The question here: at what pressure does the density of Al2Ga3Sb5 (R3m) reach 5.255 g/cm³, within 0.020 g/cm³? We answer it with PET-OMat-S+D3(BJ) calculations in UPET 0.3.1. In this set of calculations, runs are possible at 0, 1.5, 3 and 6 GPa and nowhere in between.

The first run, at 6 GPa, gives 5.494 g/cm³. The current value is too high. From physics, pressure raises the density, so the search moves on to 1.5 GPa. The result is 5.140 g/cm³. The last two runs, joined by a straight line, point to roughly 3.0 GPa. We take 3 GPa, the nearest option, which gives 5.265 g/cm³. This lands close enough to 5.255 g/cm³, and we stop.